## Setting the lattice parameter a of Ba2TiTaO6 (Fm-3m) through control of pressure

For Ba2TiTaO6 (Fm-3m), the pressure is sought at which the lattice parameter a comes to 8.109 Å, with a tolerance of 0.003 Å. Each run uses r2SCAN as implemented in VASP 6.6.1. The available runs are restricted to the settings 0, 1.5, 3 and 4.5 GPa.

At 1.5 GPa, the first run yields 8.086 Å. It is known that pressure usually shortens the lattice parameters. With the present value too low, the appropriate next setting is 0 GPa, and it gives 8.108 Å. The value is within the tolerance of the target, so the search stops here, after two runs in total.